Here is how I looked for the share of Ga replaced by Sc that brings the Poisson's ratio of GaCuO2 (R-3m) to 0.3568, within 0.0007. All runs used PBEsol in VASP. Runs are possible at 0, 33.3, 66.7 and 100 % and at no setting in between.

At 100 %, the first result was 0.3590. After the first result came back too high at an end of the range, the search could only go one way. 66.7 % was next in line and returned 0.3572. With that, the target of 0.3568 is met within the tolerance, and the search is done.